## Searching crystals that contain aluminium for a target formation energy

For 11 crystals that contain aluminium, a formation energy of -0.701 eV/atom is sought, within 0.100 eV/atom. One candidate at a time is calculated, using PBEsol in VASP. The volume per atom of each candidate is known from earlier calculations. The values are listed below.

| candidate | volume per atom (Å³) |
|---|---|
| Al3CoCu3 (R3m) | 12.62 |
| AlAg3 (I4/mmm) | 16.19 |
| Sr2AlSbO6 (Fm-3m) | 11.75 |
| ScAlAs2 (P3m1) | 25.41 |
| HfAl2PbO6 (I-42m) | 10.26 |
| AlGa2InSb3As (Pm) | 28.62 |
| Al2GaIn2Sb5 (C2) | 31.12 |
| AlAuSeS (I2_12_12_1) | 21.99 |
| AlNiRhRu (F-43m) | 12.61 |
| Al2GaBN4 (Cm) | 9.51 |
| NbAl2WN4 (P3m1) | 11.40 |

The choice is guided by earlier results for crystals that contain aluminium. In these, a larger volume per atom mostly went with a higher formation energy.

1. First, AlAg3 is calculated. The result is -0.095 eV/atom.
2. Too high a value is found. Next comes Sr2AlSbO6, whose volume per atom is smaller, at 11.75 Å³. The result is -2.655 eV/atom.
3. A straight line through the last two results puts the target at a volume per atom of about 15.14 Å³. Of the crystals left, Al3CoCu3 comes nearest, with 12.62 Å³. It gives -0.135 eV/atom.
4. The value is too high. The next candidate, AlNiRhRu, has a smaller volume per atom (12.61 Å³). For it, -0.307 eV/atom is obtained.

The search ends without a match. From the results so far and the search rule, the wanted crystal should have a volume per atom between 11.75 Å³ and 12.61 Å³. No untried candidate falls in this range. The closest result was obtained for AlNiRhRu, at -0.307 eV/atom.